Among 12 sheets that contain sulfur, which one has an electron affinity of 4.1 eV, to within 0.1 eV? Candidates are calculated one after the other with LDA in VASP 6.6.1. Values of the band gap from earlier calculations are available for each candidate and are shown in the table below.

```
candidate            form  band gap (eV)
In3TeSeS     single layer           1.53
MoS2             2 layers           1.18
Bi2Te2S      single layer           0.86
GaS              2 layers           1.98
PtSnTeSeS2   single layer           0.26
Bi2S3        single layer           0.98
MoS3         single layer           0.42
WMo3Se2S6    single layer           1.80
PtSnSe2S2    single layer           0.66
Hf3TeSeS4    single layer           0.51
MnSnP2Se4S2  single layer           0.45
Sn2Se3S      single layer           0.67
```

For sheets that contain sulfur, previous results indicate that the electron affinity is mostly smaller where the band gap is larger. The next candidate is chosen on this basis.

1. For PtSnTeSeS2, the first crystal considered, the calculation gives 4.8 eV.
2. The target has been exceeded, which calls for a larger band gap. The next candidate is Bi2S3, with 0.98 eV, and the result is 5.5 eV.
3. The outcome for Bi2S3 runs against the rule of thumb, as it moves away from the target. The band gap is therefore not a complete guide, and further candidates are considered. Since the result exceeds the target, the next candidate should have a larger band gap. GaS, at 1.98 eV, is selected and yields 4.1 eV.

This is the crystal that was sought, and the search concludes here.